The question is which of 11 films with (11-20) faces that contain arsenic has an ionisation energy of 5.238 eV. A tolerance of 0.020 eV is allowed. Each candidate is calculated one at a time with PBEsol in VASP. All structures had been relaxed with PBE before this step. Earlier calculations give the band gap of each candidate. The table lists these values.

| candidate | crystal structure | film | band gap (eV) |
|---|---|---|---|
| Al3Ga2As5(11-20) | R3m | 8.1 Å | 1.046 |
| AlGaSbAs(11-20) | P3m1 | 8.4 Å | 0.997 |
| In2BAs3(11-20) | P3m1 | 8.1 Å | 0.578 |
| B2SbAs(11-20) | P3m1 | 7.1 Å | 0.725 |
| Ga3SbAs2(11-20) | P3m1 | 8.4 Å | 0.820 |
| Al2AsP(11-20) | P3m1 | 9.9 Å | 1.617 |
| AlGa3Sb2As2(11-20) | P3m1 | 10.5 Å | 0.845 |
| GaAlAs2(11-20) | R3m | 10.2 Å | 0.770 |
| ZnSnAsP(11-20) | R3m | 4.1 Å | 1.109 |
| Al2Ga2SbAs3(11-20) | R3m | 10.4 Å | 0.600 |
| Al2SbAs(11-20) | R3m | 12.7 Å | 0.691 |

We limit the rule to films with (11-20) faces that contain arsenic. For these, earlier results show that a larger band gap mostly means a higher ionisation energy. The next candidate is chosen accordingly.

The search begins with ZnSnAsP(11-20). It gives 5.351 eV.

The value is too high. We choose AlGaSbAs(11-20), whose band gap is smaller, at 0.997 eV. It returns 5.055 eV.

A linear estimate asks for a band gap of about 1.066 eV. Of the remaining crystals, Al3Ga2As5(11-20) is nearest, with 1.046 eV. This gives 5.228 eV.

This matches the target of 5.238 eV. The crystal sought is found after three runs.